Among 13 crystals of space group R3, we look for a formation energy of −1.13 eV/atom within 0.10 eV/atom, running r2SCAN calculations in VASP for one candidate at a time. The following table collects the mean nearest-neighbour distance of the candidates from earlier calculations.

| candidate | mean nearest-neighbour distance (Å) |
|---|---|
| Zn3Al2S6 | 2.26 |
| Mn2FeNiO6 | 1.93 |
| LaSc2AlO6 | 2.00 |
| Mg2TiSiO6 | 1.85 |
| Ni3RuSi3Ge | 2.38 |
| CsKSnH6O6 | 1.30 |
| TiAlBi2O6 | 1.99 |
| Na2TaNbS6 | 2.39 |
| Mg2HfGeO6 | 1.95 |
| Cu3AuPd2Sn6 | 2.64 |
| InAu4Bi | 2.88 |
| TaCr3Si4 | 2.34 |
| InCuSn2O6 | 2.05 |

Earlier results for crystals of space group R3 show that those with a larger mean nearest-neighbour distance mostly have a higher formation energy, and this guides the choice. Our first calculation, for Mn2FeNiO6, yields a formation energy of −1.77 eV/atom. Too low. We therefore turn to InCuSn2O6, whose mean nearest-neighbour distance is larger at 2.05 Å, and obtain −1.58 eV/atom. A linear estimate from the last two results suggests a mean nearest-neighbour distance of roughly 2.33 Å. The closest remaining candidate is TaCr3Si4, with 2.34 Å, whose calculation yielded −0.12 eV/atom. By linear estimate from the last two results, the target lies near a mean nearest-neighbour distance of 2.14 Å. The closest remaining candidate, Zn3Al2S6 at 2.26 Å, gives −1.11 eV/atom. This crystal meets the criterion, and the search closes.